Which of 14 crystals of space group R3m that contain carbon has an elastic constant C13 of 76.26 GPa, within 6.00 GPa? The elastic constant C13 was calculated for one candidate at a time with MACE-MPA-0 in MACE 0.3.16. The following table lists the formation energy of each candidate, taken from earlier calculations.

\begin{tabular}{lr}
\hline
candidate & formation energy (eV/atom) \\
\hline
TaAlWC & -0.227 \\
HfAlWC & -0.366 \\
Zr2Hf2C3N & -1.194 \\
Sc2Hf3BC4 & -0.641 \\
TaSi7C8 & -0.185 \\
HfTiWC & -0.277 \\
HfTa2NbC4 & -0.740 \\
Ta2Nb2VC5 & -0.540 \\
CuTeCN & 0.244 \\
HfTaAl4C5 & -0.371 \\
Si4SnC5 & 0.022 \\
ZrHf4PC4 & -1.052 \\
NbSi4C5 & -0.134 \\
ZrHf4C4O & -1.379 \\
\hline
\end{tabular}

Earlier results for crystals of space group R3m that contain carbon show that those with a higher formation energy mostly have a lower elastic constant C13. This tendency guides the choice of the next candidate.

Starting with ZrHf4PC4, the result is 146.30 GPa.

To lower the result, a candidate with a higher formation energy is needed. HfTaAl4C5, at -0.371 eV/atom, gives 114.04 GPa.

The value lies above the target. Si4SnC5, whose formation energy is higher at 0.022 eV/atom, is therefore calculated next and gives 78.91 GPa.

The result falls within the tolerance, so this crystal is the one that was looked for, and the search ends after three runs.